## Finding a crystal with a chosen density among crystals that contain selenium

In this example we had 14 crystals that contain selenium and wanted to find one with a density of 7.94 g/cm³, within 0.20 g/cm³. We calculated the density with r2SCAN in GPAW, one candidate at a time. We already had the mean atomic mass of all candidates, as shown in the table below.

\begin{tabular}{lrr}
\hline
candidate & structure & mean atomic mass (u) \\
\hline
TlBiTeSe & R3m & 155.0 \\
SnSe2 & Fd-3m & 92.2 \\
MgSnTeSe & P3m1 & 87.4 \\
Rh3Ge2Se2 & R-3m & 87.4 \\
MgPb2SeS2 & I4/mmm & 97.0 \\
LiBSe2 & R3m & 43.9 \\
Pb2SeS & P4/mmm & 131.4 \\
KNaSe & P4/nmm & 47.0 \\
V2CoSe4 & C2/m & 68.1 \\
Cd2TeSe & P4/nmm & 107.8 \\
GeSe & CsCl type & 75.8 \\
Ba2NbSbSe6 & P-3m1 & 96.3 \\
Ti5Se2S2 & C2/m & 51.3 \\
Cu3AsSe2S2 & Cmm2 & 61.0 \\
\hline
\end{tabular}

Among crystals that contain selenium, a higher mean atomic mass had mostly gone together with a higher density in earlier results. This pattern helped us decide which candidate to try.

As the first candidate we took MgSnTeSe. The result was 4.30 g/cm³.

This was too low, so next we chose a crystal with a higher mean atomic mass: TlBiTeSe, whose mean atomic mass is 155.0 u. It gave 7.85 g/cm³.

Since this matched the target of 7.94 g/cm³ closely enough, we had found the crystal we wanted.